Search over biaxial strain in the (001) plane for Cr2WMoN4 (Pmm2). Target net spin moment per atom: 0.162 μB ± 0.005 μB. Method PBEsol, program VASP 6.6.1. Only -1.5, -0.75, 0, +0.75 and +1.5 % are open for calculation.

Starting at 0 %: 0.200 μB.

Above target. One run does not show which way to go, so +0.75 % is tried next: 0.230 μB.

The last two runs put the target at about -0.95 % on a straight line. The closest setting, -0.75 %, gives 0.175 μB.

Moving further in the same direction, to -1.5 %: 0.159 μB.

Close enough to the target of 0.162 μB. Search finished.